**Screening films that contain zinc for a given surface energy**

Which of 11 films that contain zinc has a surface energy of 0.705 J/m², within 0.010 J/m²? The surface energy is calculated for one candidate at a time with Stillinger-Weber in LAMMPS.

Previous calculations supply the following values of mean nearest-neighbour distance:

| candidate | crystal structure | film | mean nearest-neighbour distance (Å) |
|---|---|---|---|
| ZnCd2TeSe2(11-20) | P3m1 | 8.8 Å | 2.5704 |
| ZnCdSeS(11-20) | R3m | 8.1 Å | 2.4253 |
| Zn5Te4Se(010) | Cm | 8.5 Å | 2.5685 |
| ZnHgS2(11-20) | R3m | 8.1 Å | 2.3907 |
| Zn4CdSe4S(100) | Imm2 | 8.2 Å | 2.4346 |
| Zn5HgTe6(010) | Cm | 19.5 Å | 2.6530 |
| Zn4CdTe4S(100) | Imm2 | 8.7 Å | 2.5479 |
| ZnCd2S3(100) | C2 | 6.0 Å | 2.4158 |
| Zn4CdS5(100) | I-4m2 | 7.8 Å | 2.3571 |
| ZnCd2Hg3Te3S3(010) | Cm | 13.0 Å | 2.5324 |
| Zn2SeS(010) | Pmc2_1 | 13.4 Å | 2.3851 |

For films that contain zinc, previous calculations show a trend: as the mean nearest-neighbour distance rises, the surface energy mostly falls. A larger mean nearest-neighbour distance therefore suggests a lower surface energy. We begin with ZnCd2TeSe2(11-20). Its surface energy comes out as 0.759 J/m². The result is above the target. We turn to Zn5HgTe6(010), whose mean nearest-neighbour distance is larger at 2.6530 Å, and obtain 0.704 J/m². With a value this close to the target of 0.705 J/m², this crystal is the answer, found after two runs.